# Control of in-plane stress in FeNi (P4/mmm) by biaxial strain in the (001) plane

For FeNi (P4/mmm), the biaxial strain in the (001) plane is varied until the calculated in-plane stress equals -3.5 GPa within 0.7 GPa. All runs use PBEsol in VASP 6.6.1. Calculations are available only at the following settings: -2.4, -1.2, +1.2 and +2.4 %.

At -2.4 %, the initial run gives -7.7 GPa.

With the result too low, the next setting is chosen on the side indicated by physics: more stretching needs more tensile stress. The run at -1.2 % returns -3.7 GPa. The result is close enough to the target, and the search stops after two runs.